Calculations with r2SCAN in VASP, carried out for one candidate at a time, are used to find which of 11 crystals of three elements has a bulk modulus of 54.9 GPa within 10.0 GPa. Each candidate's volume per atom has been determined in earlier calculations. The values are as follows.

```
candidate         volume per atom (Å³)
Sc3GaH12 (R-3m)                  16.07
Zr3GeO8 (Cmmm)                   11.98
SiSnC2 (P6_3mc)                  13.17
SrCd2P2 (P-3m1)                  24.02
Ga3As2N (Cmc2_1)                 18.17
TiWN2 (Pmm2)                      9.88
ZrTaC2 (P4/mmm)                  12.00
Pt4Se3S (Pm-3m)                  17.55
GaIn3H12 (R-3m)                  15.58
LuWO4 (Cmmm)                     12.64
GaAlSb2 (P3m1)                   29.21
```

Among crystals of three elements, a larger volume per atom has in earlier results mostly gone together with a lower bulk modulus, and the selection follows this relation. Calculated first, LuWO4 has a bulk modulus of 207.7 GPa. This is too high, so a crystal with a larger volume per atom is taken next: Ga3As2N, whose volume per atom is 18.17 Å³. It gives 99.6 GPa. A result above the target calls for a crystal with a larger volume per atom. The next candidate, SrCd2P2 (24.02 Å³), gives 59.8 GPa. With its result inside the tolerance, this crystal is the one sought, and no further candidates are examined.